The search covers 15 point defects in crystals that contain lanthanum, with a target substitution energy of 5.463 eV and a tolerance of 0.200 eV. Calculations are made with PBEsol in Quantum ESPRESSO, one candidate at a time.

Earlier calculations give the following values of distance to the site's neighbours for the candidates.

| candidate | crystal structure | defect | mean distance to neighbours (Å) |
|---|---|---|---|
| La2TiMoN4 | P-6m2 | S-doped, cell of 32 atoms | 2.4786 |
| LaYAl2O6 | Imm2 | Sr-doped, cell of 40 atoms | 2.6927 |
| Cs2NaLaCl6 | Fm-3m | K-doped, cell of 40 atoms | 2.8307 |
| CaLa2S4 | I-42d | Na-doped, cell of 28 atoms | 3.0210 |
| SrLaAlO4 | I4mm | Pb-doped, cell of 35 atoms | 2.2119 |
| LaTl3 | Cu3Au type | Hg-doped, cell of 32 atoms | 3.3628 |
| LaO | rock salt | N-doped, cell of 32 atoms | 2.5403 |
| LaY2N3 | P-3m1 | O-doped, cell of 24 atoms | 2.5309 |
| La2MnCoSi2 | P-4m2 | Ca-doped, cell of 24 atoms | 3.0511 |
| LaCu2 | P6/mmm | Y-doped, cell of 36 atoms | 3.0369 |
| LaCrO3 | R-3c | Ba-doped, cell of 40 atoms | 2.7464 |
| La2SeO2 | P-3m1 | S-doped, cell of 30 atoms | 3.0583 |
| LaC2 | I4/mmm | Ba-doped, cell of 24 atoms | 2.9051 |
| LaZn | CsCl type | Cu-doped, cell of 32 atoms | 3.1443 |
| La3YO6 | P3m1 | N-doped, cell of 30 atoms | 2.3479 |

Among point defects in crystals that contain lanthanum, a larger distance to the site's neighbours has mostly been found together with a lower substitution energy in earlier calculations, and the search is guided accordingly.

S-doped La2TiMoN4 is calculated first, giving 0.999 eV.

Too low. A smaller distance to the site's neighbours is chosen next, that of Pb-doped SrLaAlO4 (2.2119 Å), which yields 8.757 eV.

A straight line through the last two results puts the target at a distance to the site's neighbours of about 2.3251 Å. N-doped La3YO6 comes nearest among those left (2.3479 Å) and gives 5.481 eV.

This matches 5.463 eV within the tolerance, so the search is concluded with this crystal.